# Biaxial strain in its plane as a control parameter for the mean nearest-neighbour distance of ZrTe2 (single layer)

The target is a mean nearest-neighbour distance of 2.889 Å for ZrTe2 (single layer), within 0.001 Å. The corresponding biaxial strain in its plane is located by a sequence of PET-OMAD-S calculations in UPET. Runs can be performed at 0, +1.5, +3 and +6 % and at no other settings.

The search begins at +6 %, where the value is 2.912 Å. The current value is too high. It is known that stretching a crystal usually moves its atoms apart. The search therefore moves to +1.5 %, which yields 2.889 Å. This value meets the target of 2.889 Å within the tolerance, and no further run is needed.